The task is to find the share of In replaced by Ga at which Al2In3As4P (Cm) has a mean nearest-neighbour distance of 2.459 Å, to within 0.003 Å. The calculations use PET-OMAD-S in UPET. For this question, results exist at 0, 33.3, 66.7 and 100 % only.

At 100 %, the starting point, the result is 2.417 Å. Run one used an extreme setting and fell short of the target. With only one direction left to try, 66.7 % came next and gave 2.439 Å. A linear estimate from the last two results puts the target near 36 %. We run the closest available setting, 33.3 %, and obtain 2.461 Å. That result is close enough to the target of 2.459 Å, and no further runs are needed.